### Searching among crystals that contain zirconium for a wanted maximum zone-centre phonon frequency without LO shift

In this part I wanted to find out which of 13 crystals that contain zirconium has a maximum zone-centre phonon frequency without LO shift of 276 cm⁻¹, within 10 cm⁻¹. I calculated the maximum zone-centre phonon frequency without LO shift for one candidate at a time with MACE-MPA-0 in MACE 0.3.16. The following table shows the mean nearest-neighbour distance of the candidates, as known from earlier calculations.

| candidate | structure | mean nearest-neighbour distance (Å) |
|---|---|---|
| ZrHfSn2O8 | P-4m2 | 2.0778 |
| Zr3W3C5 | Cm | 2.1299 |
| ZrCo2 | cubic Laves | 2.5924 |
| Zr4AlCdC2 | P-6m2 | 2.5061 |
| Zr3Si3N8 | R3 | 1.8147 |
| ZrHf2Ge3N8 | P1 | 1.9013 |
| Li2ZrAlBO6 | R3m | 1.7150 |
| ZrHfTiO6 | P3m1 | 2.1283 |
| ZrTiMo2N4 | P3m1 | 2.1746 |
| KScZr2O6 | P4/mmm | 2.2132 |
| ZrWGe2O8 | Cmm2 | 1.9538 |
| Zr2Nb4C3N3 | P3m1 | 2.2428 |
| ZrHf5N6 | P-6m2 | 2.2682 |

Among crystals that contain zirconium, a larger mean nearest-neighbour distance mostly goes with a lower maximum zone-centre phonon frequency without LO shift, according to earlier results. This helped me decide which candidate to try.

1. The search started with Li2ZrAlBO6, whose maximum zone-centre phonon frequency without LO shift turned out to be 1085 cm⁻¹.
2. This was too high, so I chose a crystal with a larger mean nearest-neighbour distance next: ZrCo2, whose mean nearest-neighbour distance is 2.5924 Å. It gave 278 cm⁻¹.

I took this crystal as the answer, having made two runs.